Among 10 crystals of two elements, one with a minimum direct gap of 4.32 eV, within 0.20 eV, was sought. Candidates were calculated one after another with rSCAN in GPAW. The calculations used structures relaxed beforehand with PBEsol. For all candidates, the mean atomic mass was known beforehand:

```
candidate  structure  mean atomic mass (u)
MnSe       NiAs type                 66.95
Si3N4          Fd-3m                 20.04
ZnTe        wurtzite                 96.49
Ga2O3           R-3c                 37.49
BeO         wurtzite                 12.51
KF         rock salt                 29.05
ZnS           P6_3mc                 48.72
GeO2            C2/c                 34.88
RuS2            Pnnm                 55.06
SiGe            P3m1                 50.36
```

The search drew on earlier results for crystals of two elements, in which a higher mean atomic mass mostly coincided with a smaller minimum direct gap.

First, ZnTe was calculated. Its minimum direct gap came out as 1.92 eV. Below target, so the search moved to a lower mean atomic mass: MnSe (66.95 u) gave 1.03 eV. Against expectation, MnSe moved the result away from the target, showing that the mean atomic mass did not account for everything. The search continued. Since the value fell short of the target, GeO2 was chosen for its lower mean atomic mass of 34.88 u. Its result was 4.30 eV. It matched 4.32 eV within the tolerance, which identified it as the crystal looked for. The search took three runs.